The question addressed here is at which biaxial strain in the (100) plane the minimum direct gap of LaTaSiGeO8 (I-4m2) reaches 3.267 eV, within 0.010 eV, and it is answered by AM05 calculations in VASP. The geometries were not relaxed anew here, but taken from an earlier relaxation with PBEsol. Calculations are available only at -1.5, -0.75, 0, +0.75 and +1.5 %, so the answer can be given only in terms of these settings.

Starting at 0 %, the first run returns 3.208 eV. With the value too low and only one point available, it is unclear which way the setting should move, so a further run is made at −1.5 %, where the result is 3.265 eV. This lies within the tolerance of the target, and the search therefore ends here.